# Tuning the gap between filled and empty levels of CaGe2O5 (P-1) by share of O replaced by Se

This entry determines the share of O replaced by Se at which the gap between filled and empty levels of CaGe2O5 (P-1) reaches 4.607 eV, within 0.070 eV, using HSE06 calculations in the unnamed code. Runs exist for 0, 3.33, 5 and 10 % only.

The first run, at 10 %, gives 3.257 eV.

Too low a value at the very first setting, which lies at one end of the range, leaves settings on one side only. Of these, 5 % is tried next and gives 3.677 eV.

The direction was right but the step too small. At 3.33 %, further on, the result is 3.728 eV.

Moving further in the same direction, to 0 %, gives 4.609 eV.

That result meets the target of 4.607 eV within the tolerance, so no further runs are needed.

By interpolation, the setting for exactly 4.607 eV is about 0.01 %.